The aim was to find which of 9 films that contain magnesium has an ionisation energy of 4.01 eV to within 0.08 eV. Candidates were calculated one after another with VASP 6.6.1 at the PBE level. Values of the band gap are available from earlier calculations for all candidates and are collected in the following table.

| candidate | crystal structure | film | band gap (eV) |
|---|---|---|---|
| MgGeO3(001) | C2/c | 10.3 Å | 2.14 |
| Mg3ZnO4(100) | I4/mmm | 10.7 Å | 2.27 |
| MgTi2O5(001) | Cmcm | 5.1 Å | 2.72 |
| MgZn3SeS3(11-20) | R3m | 5.9 Å | 2.56 |
| MgZnTe2(100) | Pmn2_1 | 4.5 Å | 2.82 |
| MgTiO3(0001) | R-3 | 4.7 Å | 2.00 |
| MgCd3HgTe5(100) | Imm2 | 4.7 Å | 1.60 |
| MgZn3O4(11-20) | P3m1 | 6.6 Å | 1.76 |
| MgCoO2(100) | Pmn2_1 | 4.9 Å | 0.35 |

Earlier results for films that contain magnesium show that those with a larger band gap mostly have a higher ionisation energy. This trend was used to guide the choice of candidates.

The search was started with MgGeO3(001), giving 6.62 eV. This result is too high, so a crystal with a smaller band gap was chosen next: MgCoO2(100), whose band gap is 0.35 eV. It gave 3.99 eV. Since this result lies within the tolerance, the search was concluded with this crystal.